**Finding the share of Ge replaced by Pb that gives GeSiC2 (P3m1) a desired mean nearest-neighbour distance**

Using MACE 0.3.16 with MACE-MPA-0, we looked for the share of Ge replaced by Pb at which GeSiC2 (P3m1) attains a mean nearest-neighbour distance of 1.9664 Å, accepting results within 0.0030 Å. Runs are available at 0, 33.3, 66.7 and 100 % and at no other settings.

Our first calculation was done at 0 %. It yields 1.9332 Å. Because the first run was already at a limit of the range and came out too low, the remaining choices all fall on one side. 66.7 % was next in line and produced 1.9893 Å. Following a straight line through the two most recent runs, we expect the target around 39 %. At 33.3 %, the nearest available setting, we obtain 1.9668 Å. This meets the target of 1.9664 Å within the tolerance, which concludes the search.